Among 14 crystals that contain germanium, the aim is to find a crystal with a formation energy of -0.548 eV/atom, within 0.090 eV/atom. The calculations use PBE+U in VASP 6.6.1 and treat one candidate at a time. The following table lists the candidates and their mean atomic masses, which are already known.

```json
[
  {"candidate": "Gd2Si3Ge", "structure": "Pnma", "mean atomic mass (u)": 78.6},
  {"candidate": "Gd2MgGe2", "structure": "P4/mbm", "mean atomic mass (u)": 96.8},
  {"candidate": "GdFe5Ge7", "structure": "Imm2", "mean atomic mass (u)": 72.7},
  {"candidate": "EuTiGe3O9", "structure": "P-6c2", "mean atomic mass (u)": 40.1},
  {"candidate": "Rb2Ni3GeF12", "structure": "R-3m", "mean atomic mass (u)": 36.0},
  {"candidate": "CaMnGe2O7", "structure": "Ama2", "mean atomic mass (u)": 32.0},
  {"candidate": "SrCo2Ge2O8", "structure": "P1", "mean atomic mass (u)": 36.8},
  {"candidate": "EuY3Pd4Ge4", "structure": "Pmmn", "mean atomic mass (u)": 94.6},
  {"candidate": "Ba3Ni2Ge4O14", "structure": "C2", "mean atomic mass (u)": 45.4},
  {"candidate": "Ca3CoGe5O14", "structure": "P321", "mean atomic mass (u)": 33.3},
  {"candidate": "CaMnGe2O6", "structure": "C2/c", "mean atomic mass (u)": 33.6},
  {"candidate": "Ca3FeGe2O8", "structure": "C2/c", "mean atomic mass (u)": 32.1},
  {"candidate": "MgCoGeO4", "structure": "Pnma", "mean atomic mass (u)": 31.4},
  {"candidate": "Gd4Zn5Ge6", "structure": "Cmc2_1", "mean atomic mass (u)": 92.8}
]
```

For crystals that contain germanium, earlier results indicate that the mean atomic mass and the formation energy tend to rise together: a higher mean atomic mass mostly means a higher formation energy. The choice of candidates follows this. Starting with Ca3FeGe2O8, the calculation gives -2.642 eV/atom. The result lies below the target. The next candidate therefore has a higher mean atomic mass: Gd4Zn5Ge6, at 92.8 u, which gives -0.541 eV/atom. With this, the search has found the crystal it was looking for after two runs.